# Picking one of the films that contain gallium by its ionisation energy

Out of 9 films that contain gallium, I wanted one whose ionisation energy came to 6.9 eV within 0.1 eV. I ran PBEsol calculations in VASP 6.6.1, one candidate after another.

The table below lists the band gap of each candidate, taken from earlier calculations.

```
candidate,crystal structure,film,band gap (eV)
GaSb(10-10),–,"11 Å, Sb at the surface",0.37
GaCl2(001),Pnna,9.5 Å,3.73
AlGa2SbAs2(100),Imm2,4.1 Å,0.98
GaB2N3(100),Imm2,8.2 Å,2.15
Al5GaN6(10-10),P31m,4.7 Å,1.95
AlGaSbP(11-20),P3m1,12.3 Å,0.67
GaAlAs2(010),Cm,10.0 Å,1.30
Ga3AlAs4(11-20),P3m1,10.0 Å,1.21
GaIn2P3(100),I-4m2,10.1 Å,0.87
```

In earlier results for films that contain gallium, the ionisation energy was mostly higher when the band gap was larger, which I used to pick the next candidate.

I started with AlGa2SbAs2(100), which gave 5.0 eV. That was too low, so I took a crystal with a larger band gap next: GaB2N3(100), with a band gap of 2.15 eV. It gave 5.9 eV. Joining the last two results with a straight line gave about 3.45 eV for the band gap needed. I picked GaCl2(001) (3.73 eV), the nearest one left, and got 6.9 eV. GaCl2(001) met the target with 6.9 eV, after three runs.